Dependence of the volume per atom of SiO2 (P6_222) on biaxial strain in the (0001) plane

Calculations with PBEsol, performed in Quantum ESPRESSO, were used to establish at which biaxial strain in the (0001) plane the volume per atom of SiO2 (P6_222) came to 13.83 Å³ within a tolerance of 0.01 Å³. No settings other than 0, +0.5, +1 and +1.5 % could be used for the runs.

The first run, at +1.5 %, gave 13.99 Å³. The current value was too high, and because stretching a crystal usually gives it more volume, the search turned to the side this implied. At +0.5 % the result was 13.89 Å³.

A linear estimate from the last two runs placed the target near −0.10 %. The run was made at the closest available setting, 0 %, and gave 13.83 Å³. This value satisfied the tolerance set for the target, and the search finished after three runs in total.

The table below lists each of these runs in the order in which it was performed.

```
strain (%),volume per atom (Å³)
1.5,13.99
0.5,13.89
0,13.83
```